The mean nearest-neighbour distance of Ta2WCN2 (Amm2) should come to 2.2095 Å, within 0.0010 Å. The biaxial strain in the (100) plane that achieves this is sought with PET-MAD-S 1.6 in UPET. The available settings are 0, +0.8, +1.6 and +2.4 %, and nothing in between can be run.

Starting at +2.4 % yields 2.2261 Å.

Because stretching a crystal usually moves its atoms apart, a value that is too high calls for a move toward +0.8 %. There the result is 2.2132 Å.

Drawing a straight line through the last two results puts the target at about +0.34 %. The run at 0 %, the nearest setting, gives 2.2068 Å.

The search ends without a match. Between the neighbouring settings 0 % and +0.8 % the target of 2.2095 Å is crossed, yet both results miss the tolerance. 0 % comes closest, at 2.2068 Å. Linear interpolation puts the target near +0.34 %.